**The biaxial strain in the (0001) plane at which Si9Ge5 (R3m) reaches a set mean nearest-neighbour distance**

The mean nearest-neighbour distance of Si9Ge5 (R3m) depends on the biaxial strain in the (0001) plane. The aim is a value of 2.323 Å, within 0.003 Å. The runs use PBEsol in Quantum ESPRESSO 7.5. Calculations are available only at -4.5, -3, -1.5 and 0 %.

The search starts at 0 %. The result is 2.376 Å.

A result that is too high calls for a change of setting. The change is chosen because stretching a crystal usually moves its atoms apart. -3 % is taken next. It yields 2.340 Å.

The last two runs define a straight line. It meets the target at about -4.4 %. The next run is at -4.5 %, the nearest available setting, and gives 2.321 Å.

The result matches the target of 2.323 Å within the tolerance. No further run is needed.